**Matching a target work function within films that contain germanium**

We search 11 films that contain germanium for a work function of 4.398 eV, within 0.050 eV, with one PBEsol calculation in VASP per candidate. The mean nearest-neighbour distance of each candidate, known from earlier calculations, is listed below.

| candidate | crystal structure | film | mean nearest-neighbour distance (Å) |
|---|---|---|---|
| TiNbGe2(010) | Cmmm | 7.0 Å | 2.61 |
| LaCuGe(11-20) | P6_3/mmc | 8.6 Å | 2.61 |
| MnPdGe(10-10) | P-62m | 4.1 Å | 2.55 |
| TiTaSi2Ge2(110) | F222 | 8.5 Å | 2.54 |
| Mn2CoGe(110) | F-43m | 4.0 Å | 2.46 |
| Ru2SiGe(001) | P2_1 | 14.3 Å | 2.40 |
| Si3GeC2(11-20) | P3m1 | 6.5 Å | 1.94 |
| Sc2AgAuGe2(10-10) | – | 8 Å, Au at the surface | 2.65 |
| Nb3Pt2W3Si6Ge4(100) | – | 12 Å, Pt at the surface | 2.63 |
| LaScGe(100) | I4/mmm | 6.5 Å | 2.92 |
| NiIrGe2(100) | Pmn2_1 | 5.4 Å | 2.38 |

Earlier results for films that contain germanium show that those with a larger mean nearest-neighbour distance mostly have a smaller work function, which guides the choice.

The first candidate, Sc2AgAuGe2(10-10), gives 4.077 eV. A smaller mean nearest-neighbour distance should raise the result, so Mn2CoGe(110) (2.46 Å) is calculated next, giving 4.332 eV. A straight line through the last two results puts the target at a mean nearest-neighbour distance of about 2.41 Å. Of those left, Ru2SiGe(001) (2.40 Å) comes nearest and gives 4.630 eV. Based on the results so far and the search rule, the wanted crystal should have a mean nearest-neighbour distance between 2.40 Å and 2.46 Å, but none of the untried candidates falls in this range. The closest result was that of Mn2CoGe(110), 4.332 eV.